### Tuning the mean nearest-neighbour distance of Si (diamond) by shear strain between [110] and [001]

At which shear strain between [110] and [001] does the mean nearest-neighbour distance of Si (diamond) come to 2.3435 Å, within 0.0009 Å? Calculations with HSE06 in the unnamed code are used to answer this. Only the following settings can be computed: 0, +1.12, +2.25 and +3.38 %.

The initial run is at 0 %. It gives 2.3554 Å. The first run used the setting at one end of the range. Its value was too high. Only settings on one side are left, so +1.12 % is next. It gives 2.3494 Å. From a straight line through the two latest points, the target lies at about +2.2 %. At +2.25 %, the nearest setting, the result is 2.3435 Å. This is within the tolerance, and the search ends here.